The task: find which of 13 crystals of space group P3m1 that contain sulfur reaches a bulk modulus of 81.0 GPa, within 2.0 GPa, calculating one candidate at a time with LDA in SIESTA.

The formation energy of the candidates, taken from earlier calculations, is listed below.

```json
[
  {"candidate": "LiAlS2", "formation energy (eV/atom)": -1.2887},
  {"candidate": "Zr2SeS3", "formation energy (eV/atom)": -1.7126},
  {"candidate": "PtSeS", "formation energy (eV/atom)": -0.4632},
  {"candidate": "LiGaS2", "formation energy (eV/atom)": -1.0450},
  {"candidate": "Zn3TeS2", "formation energy (eV/atom)": -0.6616},
  {"candidate": "WSeS", "formation energy (eV/atom)": -0.8636},
  {"candidate": "In4Se3S", "formation energy (eV/atom)": -0.5406},
  {"candidate": "CdHgSeS", "formation energy (eV/atom)": -0.4416},
  {"candidate": "Ga2CS", "formation energy (eV/atom)": -0.1062},
  {"candidate": "Cd2HgSeS2", "formation energy (eV/atom)": -0.5299},
  {"candidate": "CdCu3S4", "formation energy (eV/atom)": -0.3502},
  {"candidate": "GeSnSe2S2", "formation energy (eV/atom)": -0.3736},
  {"candidate": "MgCdHgS3", "formation energy (eV/atom)": -0.8711}
]
```

For crystals of space group P3m1 that contain sulfur, earlier results link a higher formation energy to a higher bulk modulus in most cases, which guides the choice of candidate.

Calculated first, Cd2HgSeS2 gives 65.5 GPa. Too low. Moving to a higher formation energy, the next candidate is Ga2CS (-0.1062 eV/atom), which yields 98.5 GPa. By a straight line through the last two points, the target lies at a formation energy near -0.3309 eV/atom. The closest candidate left, CdCu3S4 at -0.3502 eV/atom, yields 94.8 GPa. This is above the target. A candidate with a lower formation energy should help, and PtSeS has one, at -0.4632 eV/atom. Its result is 81.7 GPa. Being close enough to 81.0 GPa, this crystal ends the search.